# Screening point defects in crystals that contain silicon for a target maximum gap near the Fermi level

The task was to identify which of 9 point defects in crystals that contain silicon has a maximum gap near the Fermi level of 1.9 eV within 0.1 eV. The maximum gap near the Fermi level was computed successively for individual candidates with PBE in VASP. Values of the change in volume per atom from earlier calculations are collected for all candidates in the following table.

| candidate | crystal structure | defect | change in volume (%) |
|---|---|---|---|
| LuNbSi2O8 | I-4m2 | In-doped, cell of 48 atoms | 3.33 |
| Si3Ge | P-4m2 | Ga-doped, cell of 32 atoms | 0.53 |
| Si5GeN8 | I-4 | O-doped, cell of 28 atoms | 1.60 |
| HfSiC2 | P6_3mc | 6.25% N | -0.76 |
| Si3SnO8 | C2/m | 6.25% N | 0.79 |
| ZrSiC2 | P3m1 | Ga-doped, cell of 36 atoms | 1.05 |
| Si2GeC3 | P3m1 | P-doped, cell of 24 atoms | -0.64 |
| SiO2 | rutile | 12.5% F | 12.95 |
| SiGe3O8 | Cmmm | N-doped, cell of 24 atoms | 0.95 |

Earlier results establish a tendency within point defects in crystals that contain silicon: those with a larger change in volume per atom mostly have a larger maximum gap near the Fermi level. The candidates were chosen with this in mind.

For HfSiC2 with 6.25% N, the first candidate, the calculation yields 0.9 eV. With the value below the target, the search moved to In-doped LuNbSi2O8, a crystal with a larger change in volume per atom (3.33 %), which gives 3.1 eV. Linear estimation from the two most recent results points to a change in volume per atom of about 1.10 %. Among the remaining crystals, Ga-doped ZrSiC2, with 1.05 %, is closest and gave 0.7 eV. Fitting a straight line to the last two points, the target corresponds to a change in volume per atom near 2.19 %. O-doped Si5GeN8, at 1.60 %, is the nearest candidate left and yields 1.9 eV. With the tolerance met, this crystal is identified as the one sought.